Calculations with r2SCAN+D3(BJ), carried out in the unnamed plane-wave code, were used to determine the number of layers at which the minimum direct gap of GaInSe2 (Cm) equals 2.45 eV within 0.03 eV. Calculations are available only at the following settings: 1, 2, 3 and 4 layers.

Starting at 3 layers, the value obtained is 1.98 eV. The value is too low, and a single point does not indicate the direction of change. A second run at 4 layers gives 1.90 eV. The last step moved away from the target, so the next run is made on the other side, at 2 layers. It gives 2.09 eV. Moving further in the same direction, the next run is made at 1 layer. It gives 2.47 eV. This is within the tolerance, and the search ends here.